We want to find, among 12 crystals of 5 elements, a crystal with a bulk modulus of 298.64 GPa, allowing 6.00 GPa either way. The bulk modulus is calculated one candidate after another with SevenNet-0 in SevenNet. Earlier calculations give the volume per atom of each candidate, as listed in the table below.

| candidate | structure | volume per atom (Å³) |
|---|---|---|
| LaScAlBiO6 | R3 | 13.392 |
| Zn2Ga2CdGeO8 | Cm | 11.683 |
| KSrHfBiO6 | P4_2/mmc | 14.754 |
| Zr6SnPbO8F12 | F-43m | 12.102 |
| Ti2Ta2NbVC6 | Amm2 | 10.612 |
| BaSrHfSnO6 | P2/m | 14.383 |
| BaSr2PbHF7 | Pm | 18.002 |
| Al2In2Sb2PN | P3m1 | 25.400 |
| TiSiGe2N4O2 | P1 | 14.305 |
| ThYNi4B4C2 | Cmmm | 11.269 |
| HfSiGePbO8 | Imm2 | 11.081 |
| Li2MgSnSe2S2 | Pc | 24.604 |

For crystals of 5 elements, earlier results indicate that volume per atom and bulk modulus mostly run against each other. A larger volume per atom tends to mean a smaller value of bulk modulus, and we let this steer the search. We start with TiSiGe2N4O2, for which the calculation gives 88.62 GPa. This is too low, so we turn to a crystal with a smaller volume per atom: Ti2Ta2NbVC6, whose volume per atom is 10.612 Å³. It gives 300.41 GPa. This is the crystal we were looking for, and it took two runs to find it.